This search looks for the biaxial strain in the (0001) plane that brings the volume per atom of Zn3SeS2 (P3m1) to 20.952 Å³ within 0.070 Å³. All runs use Stillinger-Weber in LAMMPS. At present, the calculations can be carried out at 0, +1.5, +3 and +4.5 % only.

A first run at 0 % comes out at 20.814 Å³. At present the value is too low. Physics tells us that stretching a crystal usually gives it more volume, so +3 % comes next. Its result is 21.477 Å³.

Since 0 % and +3 % bracket the target, +1.5 % is tried next and gives 21.144 Å³. No available setting gives a result within the tolerance. The target 20.952 Å³ falls between the results for 0 % and +1.5 %, two neighbours, and 0 % comes closest at 20.814 Å³. Interpolating in a straight line gives about +0.6 %.